PBE calculations in VASP 6.6.1 are used to find at which biaxial strain in the (111) plane the maximum zone-centre phonon frequency without LO shift of AlN (zinc blende) equals 628 cm⁻¹, within 2 cm⁻¹. Calculations can be carried out only at the following settings: -2, -1, 0, +1 and +2 %.

A first run at 0 % yields 637 cm⁻¹. The result lies above the target, but one run cannot tell which way to move. At -2 %, the second run gives 673 cm⁻¹. Since the last step went the wrong way, the next run is made at +2 % instead, giving 623 cm⁻¹. Since the results at 0 % and +2 % bracket the target, +1 % is tried next and gives 629 cm⁻¹. Here the result falls within the tolerance, which concludes the search. An interpolation between the runs places exactly 628 cm⁻¹ at about +1.17 %.